We have 9 crystals of three elements and want one with a mean nearest-neighbour distance of 3.135 Å, give or take 0.040 Å. Each candidate gets its own PET-MAD-S 1.6 calculation in UPET.

Below, each candidate appears with its known mean atomic mass.

| candidate | structure | mean atomic mass (u) |
|---|---|---|
| TaAsO5 | Pnma | 48 |
| Si12Ge3Sn | Cm | 42 |
| Sb2Te2Se | P2_1/m | 116 |
| CaAgP | P-62m | 60 |
| Ba2ZrS4 | I4/mmm | 71 |
| W2MoN3 | Cm | 84 |
| TiWO5 | Pmn2_1 | 45 |
| Nb2SiN | Amm2 | 57 |
| Ca4Te3Se | Pm-3m | 78 |

Earlier data on crystals of three elements suggest that the mean atomic mass and the mean nearest-neighbour distance rise together: a higher mean atomic mass mostly comes with a larger mean nearest-neighbour distance. The choice of candidates follows this.

For CaAgP, the first candidate, the calculation returns 2.766 Å. To raise the value, we try Ca4Te3Se, with a mean atomic mass of 78 u, which is higher. It returns 3.142 Å. With that, the search finds its crystal and ends.